Which of 12 crystals of space group Cm has a longitudinal speed of sound of 4.09 km/s, within 0.20 km/s? The candidates are calculated one by one with SevenNet-0 in SevenNet. Earlier calculations provide the mean nearest-neighbour distance for each candidate, as given in the following table.

```
candidate      mean nearest-neighbour distance (Å)
Al2Ga2SiO8                                  1.8101
Ta2VMoO8                                    1.9305
TaBi2SbO8                                   2.0364
Cu4SiGeTe6                                  2.5731
In3SbAsP                                    2.6525
Cd3Pb3Te3Se2S                               2.9443
MnFeNi                                      2.4031
Lu2AlGaO6                                   1.9348
LaScTa2O8                                   1.9950
Al2Se2S                                     2.3425
Hg5Te3Se2                                   2.7774
AlGa7SbP7                                   2.3880
```

Within crystals of space group Cm, earlier results show a lower longitudinal speed of sound mostly accompanying a larger mean nearest-neighbour distance, which guides the selection. The first candidate is Cd3Pb3Te3Se2S, whose longitudinal speed of sound comes out as 2.96 km/s. With the value too low, In3SbAsP is chosen next for its smaller mean nearest-neighbour distance of 2.6525 Å. Its result is 3.46 km/s. A straight line through the last two results puts the target at a mean nearest-neighbour distance of about 2.2848 Å. Of the remaining candidates, Al2Se2S comes nearest (2.3425 Å), and it gives 3.94 km/s. This candidate meets the target of 4.09 km/s: Al2Se2S gives 3.94 km/s. The search required three runs.